## Finding the pressure that gives Ge4TeSeS2 (I-4m2) its wanted lattice parameter a

For Ge4TeSeS2 (I-4m2), we search for the pressure that brings the lattice parameter a to 5.47 Å, within 0.01 Å. Each run uses MACE-MPA-0 in MACE. Only the settings 0, 2, 4 and 8 GPa are available for a run, and the search stays within them.

The first run, at 0 GPa, gives 5.67 Å. At this point the value is too high. The next run uses 2 GPa, because pressure usually shortens the lattice parameters, and it gives 5.61 Å.

From a straight line through the last two points, the target lies at about 6.7 GPa. The nearest setting, 8 GPa, gives 5.47 Å. With this value inside the tolerance, no further run is needed.

The following table collects all the runs from this section in the order of calculation.

\begin{tabular}{lr}
\hline
pressure (GPa) & a (Å) \\
\hline
0 & 5.67 \\
2 & 5.61 \\
8 & 5.47 \\
\hline
\end{tabular}